### Identifying which of the films that contain gallium meets a set band gap

This search looked for a crystal among 11 films that contain gallium whose band gap was 1.46 eV to within 0.06 eV. Each candidate was calculated separately with PBEsol in the unnamed plane-wave code. Earlier calculations had already given mean nearest-neighbour distance for every candidate. These values are listed below.

| candidate | crystal structure | film | mean nearest-neighbour distance (Å) |
|---|---|---|---|
| GaAlP2(110) | Pmc2_1 | 10.0 Å | 2.32 |
| GaInP2(11-20) | P3m1 | 8.0 Å | 2.38 |
| GaSb(11-20) | wurtzite | 10.8 Å | 2.63 |
| GaInAg2Se4(100) | I-4 | 15.0 Å | 2.46 |
| AlGaIn2As3P(010) | Cm | 4.1 Å | 2.41 |
| Li3AlGa2Se3S3(010) | Cm | 11.0 Å | 2.37 |
| Ga2In2BiP3(010) | Cm | 4.1 Å | 2.40 |
| GaMo4Se8(001) | F-43m | 10.1 Å | 2.43 |
| AlGaO3(010) | Cc | 11.2 Å | 1.73 |
| Al2GaSb3(11-20) | P3m1 | 4.3 Å | 2.61 |
| Ga2AsP(110) | I-42d | 13.7 Å | 2.37 |

In earlier results for films that contain gallium, a smaller band gap was mostly found where the mean nearest-neighbour distance was larger. This trend guided the search.

The search began with GaInAg2Se4(100), whose band gap came out as 0.41 eV. The value was too low. The search moved to a smaller mean nearest-neighbour distance with GaAlP2(110) (2.32 Å), which gave 1.50 eV. With a result within the tolerance around the target of 1.46 eV, this crystal was taken as the match after two runs.